Finding the biaxial strain in the (001) plane that gives PdSeS (Pca2_1) a chosen strain normal to the plane

Calculations with rev-vdW-DF2 in VASP seek the biaxial strain in the (001) plane at which the strain normal to the plane of PdSeS (Pca2_1) equals 2.6 %, within 0.5 %. The possible settings are -2, -1, +1 and +2 %. Values between them were not calculated.

At +1 %, the first result is −2.4 %. So far the value was too low. The search moved to −2 % because a crystal that is stretched in a plane usually gets thinner across it. This run gave 4.9 %. A straight line through the last two runs reaches the target at about −1.1 %. The nearest available setting is −1 %. It gives 2.6 %. The result lies within the tolerance. No further runs were needed.

A full list of the runs follows. The table keeps the order in which they were made.

```
strain (%),normal strain (%)
1,-2.4
-2,4.9
-1,2.6
```